Which of 14 crystals of space group P3m1 has a volume per atom of 20.959 Å³ within 0.700 Å³ is determined by LDA calculations in CP2K 2026.2, one candidate at a time.

Each candidate's mean atomic mass is already available, as listed below.

| candidate | mean atomic mass (u) |
|---|---|
| Ga2InSbN2 | 67.34 |
| Al4In4Te2Se3S3 | 72.22 |
| ScGaTe3 | 99.50 |
| AlB3N4 | 14.43 |
| Si4Ge7Sn5 | 75.89 |
| Al2GaAsP2 | 43.43 |
| ScIn2N3 | 52.77 |
| Sb2TeSe | 112.52 |
| Ti2Si3C5 | 24.00 |
| Al5GaPN5 | 25.47 |
| Si2GeSn | 61.88 |
| Si5PbC6 | 34.97 |
| Ga2SbAs3 | 81.00 |
| SiGe15 | 69.85 |

In crystals of space group P3m1, earlier results link a higher mean atomic mass mostly to a larger volume per atom. This trend guides which candidate comes next. Ga2InSbN2 comes first and gives 17.431 Å³. The value is below the target. A candidate with a higher mean atomic mass, Ga2SbAs3 at 81.00 u, gives 25.421 Å³. Linear estimation from the last two results suggests a mean atomic mass near 73.37 u. Among the remaining crystals, Al4In4Te2Se3S3 with 72.22 u is closest and gives 26.100 Å³. With Al4In4Te2Se3S3, the result moved away from the target despite its mean atomic mass. The mean atomic mass is thus only a partial guide, and the search proceeds. To lower the result, SiGe15 is chosen for its lower mean atomic mass of 69.85 u. It gives 21.647 Å³. The result meets the target of 20.959 Å³ within tolerance, and the search ends with this crystal after four runs.